The strain normal to the plane of BaSr2Sn3O9 (P4/mmm) should come to 0.46 %, within 0.08 %. I searched for the biaxial strain in the (001) plane that does this, using PET-OMAD-S+D3(BJ) in UPET 0.3.1. The calculations can only be done at -1.6, -0.8, +0.8 and +1.6 %, so those are the values to pick from.

At +1.6 %, the result was -0.79 %.

We are too low at this point. It is known that a crystal that is stretched in a plane usually gets thinner across it. That points to -0.8 %, which gives 0.43 %.

This lies within the tolerance of the target. The search took two runs.